We search 9 films with (11-20) faces that contain selenium for an ionisation energy of 5.749 eV within 0.080 eV, calculating each candidate separately with PBEsol in GPAW 26.7.0.

The following table lists the mean nearest-neighbour distance for each candidate, taken from earlier calculations.

| candidate | crystal structure | film | mean nearest-neighbour distance (Å) |
|---|---|---|---|
| Zn3SeS2(11-20) | P3m1 | 5.8 Å | 2.2902 |
| Zn2SeS(11-20) | R3m | 3.9 Å | 2.2773 |
| GeSnSeS(11-20) | R3m | 6.0 Å | 2.4814 |
| Ge3TeSeS(11-20) | P3m1 | 6.0 Å | 2.4788 |
| KLiNb2Se4(11-20) | P-3m1 | 7.0 Å | 2.6072 |
| MgZnSe2(11-20) | P3m1 | 8.2 Å | 2.4328 |
| GeSn2Te2Se(11-20) | P3m1 | 4.3 Å | 2.7451 |
| Zn3TeSeS(11-20) | P3m1 | 6.0 Å | 2.3687 |
| BaTiSe3(11-20) | P3m1 | 9.0 Å | 2.5676 |

For films with (11-20) faces that contain selenium, earlier results link a larger mean nearest-neighbour distance to a lower ionisation energy in most cases, and the choice of the next candidate follows this trend.

First, we calculate KLiNb2Se4(11-20) and obtain 3.323 eV.

Since the value is too low, we move to a smaller mean nearest-neighbour distance and calculate Zn2SeS(11-20) (2.2773 Å), which yields 5.938 eV.

From a straight line through the last two points, the target lies at a mean nearest-neighbour distance near 2.3011 Å. The nearest remaining crystal, Zn3SeS2(11-20) at 2.2902 Å, returns 5.885 eV.

Since the value is too high, we move to a larger mean nearest-neighbour distance and calculate Zn3TeSeS(11-20) (2.3687 Å), which yields 5.583 eV.

The results so far and the search rule suggest that the wanted crystal should have a mean nearest-neighbour distance between 2.2902 Å and 2.3687 Å. No untried candidate falls in this range, so the search stops here. Across four runs, the closest value is 5.885 eV, for Zn3SeS2(11-20).